### Finding a target minimum direct gap among crystals of space group Cm

We search among 9 crystals of space group Cm for one with a minimum direct gap of 2.20 eV. A difference of 0.20 eV is allowed. Each candidate is calculated in turn with HSE06@PBE in GPAW. The structures used here come from an earlier relaxation with PBE. The table gives the known mean atomic mass of each candidate.

```
candidate    mean atomic mass (u)
MgGe2PbN4                    54.1
TaNbS5                       62.0
ZrHfPb2O6                    78.0
Zr2HfGeO8                    46.8
ZrHf2SiO8                    50.4
Cd2Pb8Te5S5                 134.0
Mg3ZnSe4                     56.8
Ga2SiGeO7                    32.0
ZnCd3Se4                     89.8
```

For crystals of space group Cm, earlier results link mean atomic mass and minimum direct gap. Where the mean atomic mass is higher, the minimum direct gap is mostly smaller. This helps us pick candidates.

1. Our first choice is TaNbS5. The calculated minimum direct gap is 1.57 eV.
2. This is too low. So we pick a crystal with a lower mean atomic mass: ZrHf2SiO8, with 50.4 u. It gives 5.62 eV.
3. A linear estimate through the two most recent results gives a mean atomic mass of about 60.2 u. Of the candidates still available, Mg3ZnSe4 lies nearest at 56.8 u, and its result is 2.91 eV.

This search finds no crystal. The results so far suggest a mean atomic mass between 56.8 u and 62.0 u. The rule of the search suggests the same. But no candidate left to try lies in that range. Of all results, TaNbS5 came closest, at 1.57 eV.